### Which of the crystals with the wurtzite structure has the wanted band gap

This section searches 11 crystals with the wurtzite structure for one with a band gap of 7.219 eV. A deviation of 0.200 eV is allowed. Each candidate is calculated separately with PBEsol in Quantum ESPRESSO 7.5. The atomic positions and cells were relaxed with PBE beforehand.

The following table gives the mean atomic mass of each candidate, which is already known.

```json
[
  {"candidate": "InBi", "mean atomic mass (u)": 161.90},
  {"candidate": "InP", "mean atomic mass (u)": 72.90},
  {"candidate": "SiGe", "mean atomic mass (u)": 50.36},
  {"candidate": "CdSb", "mean atomic mass (u)": 117.09},
  {"candidate": "MgO", "mean atomic mass (u)": 20.15},
  {"candidate": "NbN", "mean atomic mass (u)": 53.46},
  {"candidate": "LiI", "mean atomic mass (u)": 66.92},
  {"candidate": "CdS", "mean atomic mass (u)": 72.23},
  {"candidate": "SiC", "mean atomic mass (u)": 20.05},
  {"candidate": "BeO", "mean atomic mass (u)": 12.51},
  {"candidate": "InSb", "mean atomic mass (u)": 118.29}
]
```

Earlier results for crystals with the wurtzite structure show a trend. Those with a higher mean atomic mass mostly have a smaller band gap. We use this to guide the choice.

For the first run, I chose CdS. Its calculated band gap is 0.942 eV. This is too low. The next choice is BeO, which has a lower mean atomic mass of 12.51 u. Its result is 7.328 eV. This crystal meets the target. No further candidates need to be checked.